The aim is to identify, among 11 crystals of space group R-3m, one with a density of 3.84 g/cm³ (within 0.20 g/cm³), calculating candidates one after another with PBE in CP2K.

Below, the candidates are listed together with their mean atomic mass, which is known beforehand.

| candidate | mean atomic mass (u) |
|---|---|
| Ti2Si | 41.27 |
| LuTaS2 | 105.01 |
| LaY | 113.91 |
| BaCdF4 | 54.29 |
| HfNbSi2 | 81.89 |
| TlBiS2 | 119.37 |
| Zn2SeS | 60.45 |
| SiC | 20.05 |
| AuSbO2 | 87.68 |
| CoPdPt2Si8 | 65.02 |
| Y3InN4 | 54.70 |

Among crystals of space group R-3m, a higher mean atomic mass has mostly gone with a higher density in earlier results, and the choice of candidates follows this trend.

The search opens with HfNbSi2, whose density comes out at 7.54 g/cm³. Too high. A crystal with a lower mean atomic mass is chosen, Ti2Si (41.27 u), and gives 3.92 g/cm³. Hence this crystal is the one being looked for, and no further candidates need to be examined.